At which biaxial strain in the (100) plane does the volume per atom of Ba2ZrTiO6 (P4/mmm) reach 13.804 Å³, within 0.030 Å³? Calculations with PBEsol in Quantum ESPRESSO answer this. The settings available for runs are -1, 0, +1 and +2 %, and no others.

We start at +2 %. The result is 13.979 Å³. The value so far is too high. We know that stretching a crystal usually gives it more volume. This points to 0 % as the next setting. It gives 13.604 Å³. Drawing a straight line through the last two results gives about +1.1 %. The nearest setting we can use is +1 %. There the value is 13.790 Å³. With 13.790 Å³ at +1 %, the target is met after three runs.